**The share of Zn replaced by Cd at which Zn5Te2Se2S (Cm) reaches a chosen mean nearest-neighbour distance**

At which share of Zn replaced by Cd does the mean nearest-neighbour distance of Zn5Te2Se2S (Cm) reach 2.680 Å, within 0.010 Å? Calculations with PBE in VASP answer this. Keep in mind that the crystal can be computed at 0, 20, 60, 80 and 100 % only.

A first run is made at 80 %, and it gives 2.606 Å. The value is below the target. With only one run, the direction is not yet known, so we try 100 % as well and obtain 2.677 Å. This is within the tolerance of the target, so the search ends here.